This exercise finds the biaxial strain in the (0001) plane giving C (R-3m) a maximum zone-centre phonon frequency without LO shift of 1440 cm⁻¹, within 10 cm⁻¹. All runs are GFN1-xTB calculations in tblite. The calculations can be set up for the following settings and no others: -2, -1, 0, +1 and +2 %.

The search begins at 0 %, with a result of 1502 cm⁻¹.

Since the value is too high and the direction is unknown, we try -1 %. This gives 1565 cm⁻¹.

From the last two runs, a linear estimate gives roughly +1.0 %. The nearest setting is +1 %, with a result of 1441 cm⁻¹.

This meets the target of 1440 cm⁻¹ within the tolerance, and the search stops.